The task is to find, among 14 crystals that contain strontium, one whose maximum zone-centre phonon frequency without LO shift is 332 cm⁻¹ to within 20 cm⁻¹. Each candidate is calculated separately with MACE-MPA-0 in MACE 0.3.16. From earlier calculations we know the bulk modulus of each candidate. These values are collected below.

\begin{tabular}{lrr}
\hline
candidate & structure & bulk modulus (GPa) \\
\hline
SrSiO3 & cubic perovskite & 201 \\
KSrNb2O6 & P4/mmm & 162 \\
SrHfRu2Si2 & P4mm & 88 \\
BaSrOsO4 & I4mm & 117 \\
SrCaSb & I4/mmm & 34 \\
SrSi2Sn2 & P-3m1 & 43 \\
Sr2SbPO6 & Fm-3m & 131 \\
KSrNbPO6 & F-43m & 171 \\
Sr4As2O & I4/mmm & 48 \\
SrAu2SnO4 & P-3m1 & 58 \\
Ba2SrHf3O9 & P4/mmm & 161 \\
SrTiAl2O6 & P-3m1 & 146 \\
SrCaSn2O6 & Fm-3m & 146 \\
Sr2OsGeO6 & Fm-3m & 158 \\
\hline
\end{tabular}

Among crystals that contain strontium, a higher bulk modulus mostly goes with a higher maximum zone-centre phonon frequency without LO shift, according to earlier results. We use this to choose the next candidate.

First, SrAu2SnO4 is calculated. The result is 611 cm⁻¹. The value exceeds the target, which points to a crystal with a lower bulk modulus. SrCaSb has 34 GPa, and its calculation gives 198 cm⁻¹. From a straight line through the two latest results, we expect the target near a bulk modulus of 42 GPa. The nearest remaining candidate is SrSi2Sn2, with 43 GPa, which gives 234 cm⁻¹. This is too low, so the next candidate should have a higher bulk modulus: Sr4As2O, with 48 GPa. It gives 313 cm⁻¹. No further crystals need to be checked, since this one is within the tolerance of the target.